The candidates are 9 films that contain nitrogen, and the target is an electron affinity of 3.6 eV, within 0.1 eV. Calculations with WC in SIESTA treat them one at a time. Before these calculations, the geometries were relaxed with PBEsol.

Earlier calculations provide the band gap of all candidates, as summarized below.

| candidate | crystal structure | film | band gap (eV) |
|---|---|---|---|
| SiGeN2O(001) | P2_1 | 19.2 Å | 2.8 |
| AlGa2P2N(11-20) | P3m1 | 3.6 Å | 2.2 |
| AlGaPN(11-20) | P3m1 | 5.2 Å | 1.1 |
| Ge3N4(0001) | P6_3/m | 4.6 Å | 0.5 |
| GaInN2(11-20) | P3m1 | 10.1 Å | 0.8 |
| LiSiNO(100) | Pca2_1 | 10.4 Å | 3.6 |
| GaN(11-20) | wurtzite | 4.8 Å | 1.4 |
| ScInN2(10-10) | R-3m | 3.7 Å | 0.5 |
| Al5GaN6(10-10) | P31m | 9.4 Å | 2.9 |

Among films that contain nitrogen, a larger band gap mostly goes with a smaller electron affinity, according to earlier results. The search uses this trend to pick the next candidate. For AlGaPN(11-20), the first candidate, the result is 4.3 eV. With the result above the target, the search moves to a larger band gap and takes AlGa2P2N(11-20) (2.2 eV), which gives 3.5 eV. This is the crystal that matches 3.6 eV, found after two runs.